The search covers 11 crystals of 5 elements, with the aim of finding a minimum direct gap of 3.66 eV (tolerance 0.10 eV). Candidates were calculated one after another with TPSS in VASP. Structural relaxation was carried out beforehand with r2SCAN.

The mean atomic mass of each candidate, known beforehand, is listed below.

```
candidate      structure  mean atomic mass (u)
K2BaMgP2O8         P-3m1                 30.70
HfCu2HgSeS3           Cm                 85.17
HfSiGePbO8           P-1                 51.20
AlGa3InAs4P           Cm                 68.16
BaNaTiBiO6         F-43m                 51.32
AlGa3InSbAs4          Cm                 77.24
SrCaZrHfO6         F-43m                 49.34
BaNaHfBiO6         F-43m                 64.38
AlGaCdTe2S2           C2                 75.49
Hf4SiGeSn2O16      P-4m2                 54.50
BaNaZrBiO6         F-43m                 55.65
```

Among crystals of 5 elements, a higher mean atomic mass has mostly gone with a smaller minimum direct gap in earlier results, and the selection was made accordingly. For AlGa3InSbAs4, the first candidate, the calculated minimum direct gap is 0.28 eV. Since the value falls short of the target, SrCaZrHfO6 was taken next because of its lower mean atomic mass of 49.34 u. The result is 3.63 eV. This crystal is the one sought, and the search ends after two runs.